The question is which of 10 single layers reaches an effective hole mass of 1.5 mₑ, within 0.1 mₑ. Candidates are calculated one after another using PBE in GPAW 26.7.0. Relaxation was done separately, with r2SCAN, ahead of these calculations. Each candidate and its band gap, computed earlier:

```
candidate   band gap (eV)
VReS4               1.091
CdSnS2              1.769
ZrSn2SeS5           0.817
CdSnTe2             1.054
ZrSn2S6             0.930
VReTe4              0.617
ZrSn2Se5S           0.394
CdSnSe2             1.430
ZrSn2Se3S3          0.552
VReSe4              0.985
```

For single layers, earlier calculations found a larger effective hole mass mostly where the band gap is larger. The next candidate is picked on that basis.

1. Starting with ZrSn2SeS5: 0.4 mₑ.
2. Since the value is too low, VReS4 is tried next for its larger band gap of 1.091 eV. It gives 3.0 mₑ.
3. Linear estimate from the last two results: a band gap of about 0.933 eV. Next is ZrSn2S6 (0.930 eV), the closest left, with 0.3 mₑ.
4. A linear estimate from the last two results points to a band gap near 1.002 eV. The closest remaining candidate is VReSe4, at 0.985 eV, which gives 1.5 mₑ.

This is the crystal sought, and the search ends.